**Mg3BN3 (P4/mmm): reaching a target maximum zone-centre phonon frequency without LO shift by varying the biaxial strain in the (100) plane**

Our aim is a maximum zone-centre phonon frequency without LO shift of 1765 cm⁻¹ for Mg3BN3 (P4/mmm), within 2 cm⁻¹, by choosing the biaxial strain in the (100) plane. We find the right setting through PET-MAD-S 1.6 calculations done with UPET. The settings open to us are limited to -0.75, 0, +0.75 and +1.5 %, so only these can be considered.

Our starting point is 0 %. There the result is 1752 cm⁻¹. We are too low so far, but one point alone does not show the direction. A run at -0.75 % gives 1765 cm⁻¹. This value is close enough to the target, so the search is finished.